### Selecting a crystal by Debye temperature from a set of crystals of space group P-4m2

The task is to pick from 11 crystals of space group P-4m2 the one whose Debye temperature comes within 20.00 K of 317.06 K. Calculations with MACE-MPA-0 in MACE are run for one candidate at a time. Earlier calculations give the mean nearest-neighbour distance of each candidate, as listed in the table below.

```
candidate     mean nearest-neighbour distance (Å)
Ga2AsP                                      2.417
Fe2Ni3Pt3                                   2.615
Cs2Sr2Br3Cl3                                3.154
FeNi3Pt4                                    2.611
FeCo2Ni4Pt                                  2.514
AlInB2N4                                    1.744
Al2AsP                                      2.409
In2AsP                                      2.616
B2AsP                                       2.004
AlIn2TlSb4                                  2.808
Al4Bi2SbAs                                  2.651
```

For crystals of space group P-4m2, earlier results indicate that mean nearest-neighbour distance and Debye temperature mostly run against each other. A larger mean nearest-neighbour distance tends to mean a smaller value of Debye temperature, and we let this steer the search.

The first candidate is FeCo2Ni4Pt, and its Debye temperature comes out as 453.52 K. The value lies above the target, so the next candidate should have a larger mean nearest-neighbour distance. We take AlIn2TlSb4, with 2.808 Å, and obtain 175.19 K. From a linear estimate through the last two results, the target should lie at a mean nearest-neighbour distance near 2.658 Å. Of the candidates still open, Al4Bi2SbAs at 2.651 Å is nearest. It gives 215.00 K. The value lies below the target, so the next candidate should have a smaller mean nearest-neighbour distance. We take FeNi3Pt4, with 2.611 Å, and obtain 322.29 K. We have therefore found the crystal we were looking for, after four runs in total.